**Search over strain along [010] under uniaxial stress for a specified volume per atom of TaWMo2As6 (Cm)**

The task is to find the strain along [010] under uniaxial stress at which the volume per atom of TaWMo2As6 (Cm) reaches 17.205 Å³, to within 0.010 Å³. Calculations with PBEsol in GPAW 26.7.0 are used to answer it. For this study, calculations are possible at -1.5, 0, +1.5 and +3 % and at no other setting.

At 0 % the result is 17.267 Å³. The value so far is too high. Since stretching a crystal usually gives it more volume, the next setting is -1.5 %, on the side this indicates. It gives 17.203 Å³. That is close enough to the target, and the search stops at this point. Interpolation between the runs suggests that 17.205 Å³ exactly corresponds to about -1.45 %.